Sequential HSEsol calculations in VASP 6.6.1 are used to identify, among 10 crystals that contain sulfur, a crystal with a band gap of 4.02 eV within 0.08 eV. Structural relaxation was performed with PBEsol before the property calculations.

Known values of mean atomic mass for all candidates are as follows.

```
candidate      structure  mean atomic mass (u)
Mg5ZnHg2Te4S4         P1                 76.67
MgCdSeS             P3m1                 61.94
Zn3HgTe2S2            Cm                 89.51
Ga2Cu2SeS3            Pc                 55.21
CdHgS2             P-4m2                 94.28
KYSO                Pmm2                 44.02
Zn3CdSeS3           P3m1                 60.46
ZnBeS2             P-4m2                 34.63
MgCd2SeS2           P3m1                 65.37
Li4Cd2GeSnS8          Pm                 43.77
```

The selection is guided by earlier results for crystals that contain sulfur: in these, the band gap mostly falls as the mean atomic mass rises. For MgCd2SeS2, the first candidate, the calculated band gap is 1.97 eV. The last value lies below the target. Moving to a lower mean atomic mass, ZnBeS2 (34.63 u) is calculated, and 3.97 eV is obtained. As this result lies within tolerance of the target value, this crystal is the one sought.